## Search over shear strain between [0001] and [1-100] for a wanted mean nearest-neighbour distance in GaAs (wurtzite)

For GaAs (wurtzite), find the shear strain between [0001] and [1-100] that gives a mean nearest-neighbour distance of 2.4912 Å, within 0.0008 Å. Method GFN1-xTB, program tblite 0.8.0. The settings are limited to 0, +1.8, +3.6 and +5.4 %.

Beginning at 0 %: 2.4979 Å. With the first run at an end of the range and its value too high, only one direction is left. Running +1.8 % gives 2.4936 Å. A straight line through the last two results points to about +2.8 %. +3.6 % is the nearest setting and gives 2.4895 Å. No match. The target of 2.4912 Å sits between the results for the adjacent settings +1.8 % and +3.6 %, both outside tolerance. +3.6 % is closest with 2.4895 Å. A straight line between the two results meets the target at roughly +2.9 %.

The runs described above are listed below in the order they were made.

```
strain (%)  mean nearest-neighbour distance (Å)
0                                        2.4979
1.8                                      2.4936
3.6                                      2.4895
```